# A shear modulus target and a screen of crystals that contain scandium

Here the task is to pick, out of 10 crystals that contain scandium, one whose shear modulus is 66.4 GPa, within 4.0 GPa. Each candidate is run separately with PET-MAD-S 1.6 in UPET 0.3.1.

The table below lists the formation energy of each candidate, as known from earlier calculations.

\begin{tabular}{lrr}
\hline
candidate & structure & formation energy (eV/atom) \\
\hline
Na3Sc3Ag6AsP5 & P3 & -0.6423 \\
ScGa2N3 & Cm & -1.0378 \\
Y2ScAlGa4N8 & P3m1 & -1.0591 \\
Sc2Ga2InN5 & R-3m & -0.9336 \\
Sc3In2N5 & R-3m & -1.3052 \\
Sc3AlN4 & Pmmm & -1.9644 \\
ScAl6InN8 & Cm & -1.4123 \\
ScAl2GaS6 & R3 & -1.2993 \\
ScAlGa2N4 & P-42m & -1.1529 \\
Sc3AlGa3N7 & Cm & -1.1965 \\
\hline
\end{tabular}

Going by earlier results for crystals that contain scandium, those with a higher formation energy mostly have a lower shear modulus. This guides which one to try.

The first candidate is Sc3In2N5, and its shear modulus comes out as 123.3 GPa. With the last result too high, Na3Sc3Ag6AsP5 follows (formation energy -0.6423 eV/atom, which is higher), and it gives 35.6 GPa. Drawing a straight line through the last two points, the target sits near a formation energy of -0.8751 eV/atom. The closest remaining candidate is Sc2Ga2InN5 at -0.9336 eV/atom, which gives 110.2 GPa. After three runs, I have to report no hit. The guiding rule, together with what the runs gave, puts the formation energy of the wanted crystal between -0.9336 eV/atom and -0.6423 eV/atom, with 66.4 GPa as the aim. No candidate left untried falls there. Nearest was Na3Sc3Ag6AsP5, with 35.6 GPa.